For SiGeSn (Imm2), we look for the biaxial strain in the (100) plane that gives a strain normal to the plane of 0.452 % (within 0.090 %). Calculations with PBE in CP2K 2026.2 will tell us. Our choice is limited to -1.6, -0.8, +0.8 and +1.6 %. Any other setting is outside what we can compute.

Run one, at +1.6 %, gives -0.893 %.

So far the value is too low. Since a crystal that is stretched in a plane usually gets thinner across it, the search moves to +0.8 %. That run gives -0.431 %.

Fit a straight line to the last two points. The target falls at roughly -0.73 %. So we run at -0.8 %, the nearest setting. We get 0.448 %.

This is within the tolerance, and the search ends. In total we made three runs.